# Searching crystals that contain carbon for a crystal of given elastic constant C12

Among 12 crystals that contain carbon, find one with an elastic constant C12 of 54.2 GPa (tolerance 5.0 GPa). Calculations: MACE-MPA-0 in MACE 0.3.16, one candidate per run. Here are the candidates with their formation energy, taken from earlier calculations:

\begin{tabular}{lrr}
\hline
candidate & structure & formation energy (eV/atom) \\
\hline
Si12Sn3C & P3m1 & 0.17 \\
TiTa2VC4 & P4/mmm & -0.71 \\
ErNbC2 & R-3m & -0.53 \\
HfTaSiC & R3m & -0.60 \\
ZnSe3C & R-3c & 0.23 \\
HfSi7C8 & R3m & -0.17 \\
HfNb2CN2 & P-3m1 & -1.14 \\
NiSnC & half-Heusler & 1.16 \\
CuHgC2O6 & R-3 & -1.12 \\
CuTeCN & R3m & 0.24 \\
GePb3C2 & P3m1 & 1.09 \\
TiVC & P3m1 & -0.56 \\
\hline
\end{tabular}

Among crystals that contain carbon, those with a higher formation energy have mostly had a lower elastic constant C12 in earlier results. That guides which candidate to try. The first candidate is ZnSe3C, with an elastic constant C12 of 39.6 GPa. As the value fell short of the target, Si12Sn3C, whose formation energy is lower at 0.17 eV/atom, was calculated next and gave 52.5 GPa. That is the one, so no further candidates need to be checked.